For LiF (rock salt), the pressure giving a minimum direct gap of 14.641 eV within 0.060 eV is located with G0W0@PBE calculations in VASP. All crystal structures were relaxed beforehand with r2SCAN. Runs exist for 0, 2.5, 5, 7.5 and 10 GPa and for no other setting.

At 0 GPa, the first run yields 13.742 eV.
The first run used an extreme setting and gave a value below the target, so only settings on one side remain. The next is 5 GPa, which gives 14.335 eV.
A straight line through the last two runs reaches the target at about 7.6 GPa. The nearest available setting, 7.5 GPa, gives 14.604 eV.
The target of 14.641 eV is thus met within tolerance, after three runs.